Task: among 13 crystals that contain sulfur, find one with a band gap of 2.98 eV ± 0.05 eV. Candidates are calculated one by one with HSE06@PBE in GPAW. Relaxation of the structures had been done with PBE+D3(BJ) in advance. Known mean atomic masses of the candidates:

| candidate | structure | mean atomic mass (u) |
|---|---|---|
| HfPt2SnS8 | C2/m | 78.65 |
| ZnHg2S3 | C2 | 93.79 |
| Al4Ga2Tl6Se9S3 | Cm | 95.02 |
| GaTlS2 | P3m1 | 84.56 |
| SnS2 | Fd-3m | 60.94 |
| Ga4Te2SeS | Pm | 80.64 |
| Bi2S3 | R-3m | 102.83 |
| Ga6In6TeSe9S2 | P31m | 83.74 |
| CdS | zinc blende | 72.23 |
| As4S3O3 | C2 | 44.39 |
| Bi4Sb4Te6Se3S3 | Pm | 121.08 |
| Ga2SeS | P6_3mc | 62.62 |
| AlPTe2S2 | C2 | 62.88 |

For crystals that contain sulfur, a higher mean atomic mass has mostly been found together with a smaller band gap in earlier results. The next candidate was selected on this basis. First run, Bi2S3: band gap 1.05 eV. To raise the value, As4S3O3 is calculated (mean atomic mass 44.39 u, lower): 3.00 eV. With this result the search ends, since this crystal is the one being looked for.